Selecting from crystals of space group R3m by band gap

Which of 13 crystals of space group R3m has a band gap of 1.5 eV, within 0.1 eV? The band gap is calculated for one candidate at a time with PW91 in FLEUR MaX-R8.1. Prior to these calculations, all structures were relaxed using PBE+D3(BJ).

The mean atomic mass of each candidate is already known and is listed below.

```
candidate  mean atomic mass (u)
Sb2Te2Se                    116
WSeS                         98
SiGeN2                       32
BiSbTe2S                    124
Bi2TeSeS                    131
NaAsNF                       33
ScBiTe2S                    108
InTe                        121
Bi2Te2S                     141
LiAsNF                       29
ReSeS                        99
AgAsNF                       54
MoSeS                        69
```

Previous calculations on crystals of space group R3m show that a smaller band gap is mostly found together with a higher mean atomic mass. The next candidate is chosen with this in mind.

For the first candidate, InTe, the band gap comes out as 0.2 eV. Being too low, the last result points to a lower mean atomic mass. NaAsNF, with 33 u, is calculated next and gives 1.6 eV. This crystal therefore meets the requirement, and the search concludes after two runs.